Which of 12 crystals that contain palladium has a density of 10.73 g/cm³, within 0.10 g/cm³? The density is calculated for one candidate at a time with AM05 in VASP 6.6.1.

For each candidate, the mean atomic mass is known in advance, as listed below.

```
candidate              mean atomic mass (u)
NiPdGe (P4/nmm)                          79
YPd2B2C (I4/mmm)                         56
HfPdGe (half-Heusler)                   119
LuPdGe (P6_3mc)                         118
MnFeNi5Pd (P4/mmm)                       64
CoPd3Te2Se2 (P3m1)                       99
CaPd2Si2 (I4/mmm)                        62
AuPd (P4/mmm)                           152
PdRhO2 (R-3m)                            60
LiPd2Pb (Heusler)                       107
Pd6SiGe2 (P3)                            90
FePd (P4/mmm)                            81
```

Earlier results for crystals that contain palladium show that those with a higher mean atomic mass mostly have a higher density. This trend guides the choice of the next candidate.

The search starts with CaPd2Si2. The result is 6.04 g/cm³. Too low a result points to a crystal with a higher mean atomic mass. The choice is HfPdGe, with 119 u. It yields 10.72 g/cm³. With this result the target is met within the tolerance. This crystal is the answer, and the search took two runs.